Using PBE in VASP, I look for the biaxial strain in the (010) plane at which PdPt3Si3Ge (Pm) reaches a strain normal to the plane of 3.6 %, within 0.4 %. I can run calculations only at the following settings: -3, -1.5, +1.5 and +3 %.

My first run is at +3 %. It gives −3.7 %.

My current result is too low, and a crystal that is stretched in a plane usually gets thinner across it. I therefore chose −1.5 % and obtained 1.8 %.

A straight line through the last two runs reaches the target at about −3.0 %. The nearest available setting is −3 %, which gives 3.7 %.

That is within the tolerance, so the search ends here.